### Setting the density of SiSn (zinc blende) by varying the strain along [111] under uniaxial stress

The aim is the strain along [111] under uniaxial stress at which SiSn (zinc blende) has a density of 4.213 g/cm³, to within 0.004 g/cm³. Calculations use revPBE in ABINIT. Runs are restricted to -1, 0, +1 and +2 %, and the search is confined to these settings.

The search begins at 0 %, with a result of 4.274 g/cm³.

It is known that stretching a crystal usually lowers its density. Because the current value is too high, the next run used +2 % and obtained 4.215 g/cm³. This is within the tolerance. The search is complete after two runs.